The question is at which pressure the lattice parameter c of Ni8SiGe3 (P-6m2) reaches 9.96 Å, within 0.01 Å. I answered it with PBE calculations in CP2K 2026.2. Keep in mind that runs are only possible at 0, 4, 8 and 12 GPa, so the answer has to be one of those settings.

I started at 0 GPa and got 10.21 Å.
The value so far is too high. Since pressure usually shortens the lattice parameters, the next setting to try is 4 GPa, which gave 10.12 Å.
The linear estimate from the last two runs is about 11.1 GPa. I used the nearest available setting, 12 GPa, and got 9.96 Å.
That sits within the tolerance of the target, so no further runs are needed. Total: three runs.